At which biaxial strain in the (010) plane does the volume per atom of Fe2NiPt (Cmmm) come to 11.949 Å³, within 0.020 Å³? We answer this with PBEsol calculations in VASP. Runs are available at -3, -2, -1 and 0 % and at no other setting.

Our first run uses -3 % and returns 11.819 Å³. With the value too low, the study turns to the side that the physics favours, because stretching a crystal usually gives it more volume. It runs -1 % and obtains 12.083 Å³.

A straight line through the two latest points meets the target near -2.0 %. At -2 %, the closest available setting, we obtain 11.953 Å³. That meets the target of 11.949 Å³ within the tolerance, and the search stops after three runs.